## Screening of point defects in crystals that contain iodine for a set maximum gap near the Fermi level

PBE+D3(BJ) calculations in the unnamed plane-wave code are run one candidate at a time to find which of 8 point defects in crystals that contain iodine has a maximum gap near the Fermi level of 2.0 eV, within 0.1 eV.

Each candidate's distance to the site's neighbours, known from earlier calculations, is given in the following table.

\begin{tabular}{lrrr}
\hline
candidate & crystal structure & defect & mean distance to neighbours (Å) \\
\hline
CdPbI4 & P3m1 & Au-doped, cell of 24 atoms & 3.0165 \\
Sb2SeSI2 & P2\_1/m & 25\% Pb & 3.1160 \\
MnPbI4 & R-3m & Br-doped, cell of 24 atoms & 2.7742 \\
SbI3Cl8 & P-1 & O-doped, cell of 36 atoms & 1.8466 \\
PbI2 & P6\_3mc & Cu-doped, cell of 24 atoms & 2.9282 \\
SbI3 & R-3 & Pb-doped, −0.5\% biaxial strain in the (0001) plane, cell of 32 atoms & 3.1641 \\
BiI & C2/m & S-doped, cell of 24 atoms & 2.6198 \\
NbI2O & C2 & 12.5\% Ta & 1.9429 \\
\hline
\end{tabular}

For point defects in crystals that contain iodine, earlier results indicate that the maximum gap near the Fermi level is mostly larger where the distance to the site's neighbours is larger, which informs the choice of candidate.

Starting with Sb2SeSI2 with 25% Pb, the maximum gap near the Fermi level comes out as 1.1 eV. Since the result is too low, Pb-doped SbI3 is chosen for its larger distance to the site's neighbours (3.1641 Å). It gives 2.1 eV. That value lies within the tolerance, and the search among crystals ends here after two runs.